### A hunt through crystals that contain gallium for a target minimum direct gap

We are looking for a crystal with a minimum direct gap of 2.539 eV, within 0.200 eV, among 10 crystals that contain gallium. The minimum direct gap of each candidate is calculated with mBJ in VASP, one by one. For the geometry, an earlier relaxation with PBEsol was used.

The mean atomic mass of every candidate is already known:

| candidate | structure | mean atomic mass (u) |
|---|---|---|
| Ga5InN6 | Cm | 46 |
| ScAlGaInO6 | R3 | 35 |
| LiGaO2 | R-3m | 27 |
| Sc3GaN4 | R-3m | 33 |
| GaSb | wurtzite | 96 |
| ScGaO3 | R3c | 33 |
| Mg3GaInO6 | R3m | 32 |
| MgGa2O4 | Imma | 33 |
| ScAl2GaN4 | P2/m | 28 |
| GaAl3As4 | P3m1 | 56 |

Previous results give us a rule of thumb for crystals that contain gallium. When their mean atomic mass is higher, their minimum direct gap is mostly smaller, and this guides the choice. We start with GaAl3As4, which comes out at 1.888 eV. That is too low, so the next pick has a lower mean atomic mass: ScAlGaInO6, at 35 u. It gives 5.037 eV. On a straight line through the last two results, the target falls at a mean atomic mass of about 52 u. So we try Ga5InN6, the closest one left at 46 u, and get 2.444 eV. This is the crystal we were looking for.